We look for the biaxial strain in the (001) plane that brings the in-plane stress of ZrHf2TiO8 (P-42m) to 2.550 GPa (tolerance 0.500 GPa), calculating with r2SCAN in VASP. Settings available for runs: -1, -0.5, +0.5 and +1 %. Intermediate values are not covered.

We start at −0.5 % and obtain −2.389 GPa. The current result is too low, and more stretching needs more tensile stress. The search therefore moves to +1 % and obtains 4.581 GPa. The last two runs, joined by a straight line, point to about +0.56 %. The closest setting we can use is +0.5 %, giving 2.345 GPa. This is within the tolerance, so the search ends.